Target: a minimum optical phonon frequency of 69.07 cm⁻¹, within 3.00 cm⁻¹. Candidates: 12 crystals that contain zinc. Method: SevenNet-0+D3(BJ) in SevenNet 0.13.0, one candidate per run.

The table lists the volume per atom for each candidate, taken from earlier calculations.

```
candidate          volume per atom (Å³)
ZnSnO2 (I4mm)                      16.0
ZnGa2Se2S2 (Cmm2)                  22.1
ZnAl2Se2S2 (Cmm2)                  21.8
Mg2ZnCdS4 (P3m1)                   22.3
ZnGeN2 (R3m)                       11.7
MgZnCd2O4 (P3m1)                   14.2
MgZnO2 (Pmn2_1)                    12.0
ZnTe (P6_422)                      25.3
ZnGa2O4 (spinel)                   10.6
MgZnIn4O8 (F-43m)                  13.0
ZnIn2Se2S2 (Cmm2)                  25.3
ZnBe2Cd3Se6 (P1)                   23.2
```

The choice draws on earlier results for crystals that contain zinc: there, a larger volume per atom usually comes with a lower minimum optical phonon frequency. Candidate one is ZnBe2Cd3Se6, at 42.43 cm⁻¹. Too low, so the search moves to a smaller volume per atom and takes ZnAl2Se2S2 (21.8 Å³), which yields 84.80 cm⁻¹. The last two results, joined by a straight line, place the target at a volume per atom of about 22.3 Å³. Mg2ZnCdS4, at 22.3 Å³, is nearest and gives 39.06 cm⁻¹. Since the result lies below the target, ZnGa2Se2S2 comes next, with a smaller volume per atom of 22.1 Å³. Its value is 70.88 cm⁻¹. That matches the target of 69.07 cm⁻¹, so this is the crystal sought. The search ends after four runs.